This page tracks a search through 13 crystals that contain molybdenum for a density of states near the Fermi level of 0.511 states/eV per atom within 0.020 states/eV per atom, with each candidate calculated separately in VASP at the MS2 level. Structure relaxation was done separately with r2SCAN before the calculations shown here. For guidance, the table below gives the known mean atomic mass of each candidate.

| candidate | mean atomic mass (u) |
|---|---|
| WMoN2 (R-3m) | 77.0 |
| Pd3W2MoSi3 (I4mm) | 96.3 |
| HfNbW2Mo2 (Imm2) | 138.5 |
| ZrMoN2 (R-3m) | 53.8 |
| Ba2CoMoO6 (Fm-3m) | 52.6 |
| HfMo3N4 (C2/m) | 65.3 |
| MoSnTe4 (P2/m) | 120.8 |
| RuMoN2 (R-3m) | 56.3 |
| TiMoN2 (R-3m) | 43.0 |
| TaV2MoO6 (R3) | 47.5 |
| NbIr2Mo5 (P-4m2) | 119.6 |
| Tl2MoCl6 (Fm-3m) | 79.7 |
| Ta2MoC3 (P-3m1) | 82.3 |

The choice is guided by a pattern seen in earlier results for crystals that contain molybdenum: a higher mean atomic mass mostly comes with a higher density of states near the Fermi level. For Tl2MoCl6, the first candidate, the calculation yields 0.635 states/eV per atom. The target lies below this value. The next crystal should have a lower mean atomic mass, and RuMoN2, at 56.3 u, is chosen. Its result is 0.780 states/eV per atom. With RuMoN2 the value moved the wrong way, so factors other than the mean atomic mass must play a part. The search goes on. Because the result is too high, we choose TiMoN2 next, whose mean atomic mass of 43.0 u is lower. Its value is 0.497 states/eV per atom. That does it: TiMoN2 comes out at 0.497 states/eV per atom, within the tolerance of the target, after three runs altogether.